The strain along [001] under uniaxial stress that gives Ge5SnTe4Se2 (Cm) a chosen mean nearest-neighbour distance

For Ge5SnTe4Se2 (Cm), the mean nearest-neighbour distance depends on strain along [001] under uniaxial stress. The aim is a value of 2.7593 Å, within 0.0009 Å. The calculations are done with PBE in GPAW. The settings at which a calculation may be performed are restricted to -2, -1, 0, +1 and +2 %.

A first calculation at 0 % gives 2.7670 Å.

The value is above the target. The direction is not yet known. A second run at −2 % gives 2.7779 Å.

A linear estimate puts the target near +1.4 %. The nearest setting available is +1 %. There the result is 2.7632 Å.

A straight line through the last two runs reaches the target at about +1.8 %. The nearest available setting is +2 %. It gives 2.7599 Å.

This result is within the tolerance. In total the search used four runs.

The next table gathers the runs. Each row is one run, in the order it was made.

```
strain (%)  mean nearest-neighbour distance (Å)
0                                        2.7670
−2                                       2.7779
1                                        2.7632
2                                        2.7599
```